Using GPAW 26.7.0 with GLLB-SC, runs at several values of the pressure are made until the band gap of WMoTe4 (Cm) is within 0.030 eV of 0.844 eV. The structures used here come from an earlier relaxation with PBE+D3(BJ). Runs are available only at the following settings: 0, 1, 2, 3 and 4 GPa.

The search starts at 4 GPa, which gives 0.680 eV. Since the first value, taken at one end of the available settings, was too low, the remaining candidates all lie on a single side. Next comes 3 GPa, and it gives 0.793 eV. The last step went the right way but not far enough, so the next run goes further, to 1 GPa. It gives 1.018 eV. The results at 1 GPa and 3 GPa bracket the target. A run at 2 GPa, in between, gives 0.923 eV. Here the search runs out of settings. The result for 2 GPa and the result for 3 GPa sit on either side of 0.844 eV, but neither is within the tolerance. Of the two, 3 GPa comes closest with 0.793 eV. Joining the two results with a straight line reaches 0.844 eV near 2.6 GPa.